Among 14 crystals that contain strontium, we look for one whose effective hole mass is 1.34 mₑ, give or take 0.05 mₑ, using PBE in VASP to calculate one candidate after another. These calculations start from structures that had already been relaxed with PBEsol.

The following table lists the band gap of the candidates, known from earlier calculations.

| candidate | band gap (eV) |
|---|---|
| Sr5Ta2Nb2O15 (P-3m1) | 3.2 |
| Sr2HfSnO6 (P4/m) | 3.6 |
| SrCaMg2O8 (P-1) | 3.1 |
| SrZnPF (P4/nmm) | 0.9 |
| SrHfTiPbO6 (Pmmm) | 2.3 |
| SrSnS3 (Pnma) | 0.8 |
| BaSr4Ta2Nb2O15 (P3m1) | 3.2 |
| BaSrHf2O6 (Amm2) | 2.9 |
| BaSrCd4P4 (C2/m) | 0.9 |
| Sr3P2O8 (R-3m) | 5.7 |
| SrZr2PbO6 (I-42m) | 3.4 |
| SrTi2PbO6 (Amm2) | 1.7 |
| Ba3Sr2Ta2Nb2O15 (P3m1) | 3.2 |
| Ba2Sr3Ta2Nb2O15 (P3m1) | 3.2 |

The search is guided by earlier results for crystals that contain strontium, in which a larger band gap usually came with a larger effective hole mass.

Calculated first, SrZnPF yields an effective hole mass of 0.44 mₑ. The result lies below the target. We move to a crystal with a larger band gap, SrCaMg2O8 (3.1 eV), and get 1.41 mₑ. The last two results, taken along a straight line, suggest a band gap of about 2.9 eV. Among the remaining candidates, BaSrHf2O6 with 2.9 eV lies closest. Its result is 0.90 mₑ. The search ends without a match. Going by the results so far and the rule that steered the search, the crystal sought should have a band gap between 2.9 eV and 3.1 eV, yet none of the untried candidates falls in that range. The closest result came from SrCaMg2O8, at 1.41 mₑ.